Finding a target minimum direct gap among crystals that contain aluminium

Among 14 crystals that contain aluminium, we look for a minimum direct gap of 4.009 eV, to within 0.200 eV, running AM05 in ABINIT for one candidate after another. Prior to these calculations, PBE was used to relax the structures.

Already known for every candidate is its mean atomic mass, given here.

```
candidate   structure  mean atomic mass (u)
Ga3AlN4            Cm                  36.5
YAlO3            R-3c                  32.8
AlGa3As2P2         Cm                  56.0
YAlO3        P6_3/mmc                  32.8
ScAlN2           P3m1                  25.0
GaAlAs2           R3m                  61.6
AlNO4             I-4                  17.5
AlIn3As3P          Pm                  78.4
AlBiO3            R3c                  56.8
AlPO4             I-4                  20.3
AlHO2          Pmn2_1                  15.0
YAlO3          I4/mcm                  32.8
AlAsO4            I-4                  27.7
AlN          wurtzite                  20.5
```

Among crystals that contain aluminium, earlier results show that a higher mean atomic mass mostly goes with a smaller minimum direct gap, and the choice follows this.

1. The first candidate is GaAlAs2, and its minimum direct gap comes out as 0.629 eV.
2. That is too low, so a crystal with a lower mean atomic mass is next: ScAlN2, whose mean atomic mass is 25.0 u. It gives 3.158 eV.
3. Since the result falls short of the target, AlNO4 follows, with a lower mean atomic mass of 17.5 u, and yields 6.269 eV.
4. From the last two results, a straight line points to a mean atomic mass near 22.9 u. Running AlN, at 20.5 u, gives 3.977 eV.

This is the crystal that was looked for. It meets 4.009 eV, and the search needed four runs.